Runs with MACE-MPA-0 in MACE 0.3.16 are used to find the biaxial strain in the (001) plane that brings the density of Zr4ZnPt (C2/m) to 8.498 g/cm³, within 0.010 g/cm³. Calculations are available only at -1, 0, +1 and +2 %.

At +2 %, the first run gives 8.419 g/cm³. So far the result is too low, and stretching a crystal usually lowers its density. The search therefore continues with 0 %, giving 8.582 g/cm³.

By a straight line through the last two points the target lies at about +1.0 %. The run at +1 %, nearest to it, gives 8.500 g/cm³. This is within the tolerance, so the search ends after three runs.